### Searching crystals that contain indium for a target mean nearest-neighbour distance

The aim is to find which of 9 crystals that contain indium has a mean nearest-neighbour distance of 3.1395 Å to within 0.0400 Å. Candidates are taken one at a time and calculated with r2SCAN in VASP.

Each candidate's mean atomic mass is already available and is shown in the table.

```
candidate,mean atomic mass (u)
InAgO2 (R-3m),63.7
ScTa2InO8 (P2),54.1
InSn3 (I-42d),117.7
AlGa2In5Te8 (C2),110.1
InTlSb4 (P6/mmm),134.4
In3P2N (P3m1),70.1
Al3GaIn2As3P3 (Cm),58.2
InAg5Sn2 (Pmm2),111.4
ZnIn2SnO6 (P-6m2),51.0
```

For crystals that contain indium, earlier calculations show that the mean nearest-neighbour distance is mostly larger where the mean atomic mass is higher. We made use of this trend when choosing candidates.

The first candidate is AlGa2In5Te8, and its mean nearest-neighbour distance comes out as 2.7761 Å. Since the value is too low, the next choice is InSn3, with a higher mean atomic mass of 117.7 u. Its result is 3.0292 Å. The result is below the target. We therefore pick InTlSb4, whose mean atomic mass is higher at 134.4 u, and obtain 3.1149 Å. Since this crystal meets the target, we stop here.